# The lattice parameter a of MgSe (wurtzite) as a function of the pressure

To determine the pressure at which MgSe (wurtzite) attains a lattice parameter a of 4.0986 Å, within 0.0060 Å, a series of PBEsol calculations was carried out in VASP. Calculations are available only at 0, 1.5, 3, 4.5 and 6 GPa, so the search is confined to these settings.

The search begins at 0 GPa, where the value is 4.2195 Å. Because pressure usually shortens the lattice parameters, a result that is too high points to the side of the range where 1.5 GPa lies, and the run at that setting gave 4.1814 Å. The straight line connecting the two latest results crosses the target at about 4.8 GPa, and the nearest available choice, 4.5 GPa, gives 4.1206 Å. According to a linear estimate from the last two runs, the target lies near 5.6 GPa. At 6 GPa, the nearest setting available, the calculation yields 4.0976 Å. That result falls within the tolerance, which brought the search to an end.